### Setting the minimum direct gap of Ba2HfTiO6 (Amm2) by varying the biaxial strain in the (100) plane

In this section I look for the biaxial strain in the (100) plane that brings the minimum direct gap of Ba2HfTiO6 (Amm2) to 2.91 eV, within 0.01 eV, with calculations done in CP2K at the PBE level. The geometries were not relaxed as part of these calculations, but had been relaxed beforehand with PBEsol. Only the settings -1.5, -1, -0.5 and 0 % were available for the runs.

I started with a run at 0 %, which gives 3.15 eV. Run one used an end setting and came out too high. That leaves settings on one side only. Next is -0.5 %, which gives 3.07 eV. From a linear estimate based on the last two runs, the target should be reached at about -1.50 %. Running at the nearest available setting, -1.5 %, gives 2.91 eV. That is within the tolerance, so this run concluded the search.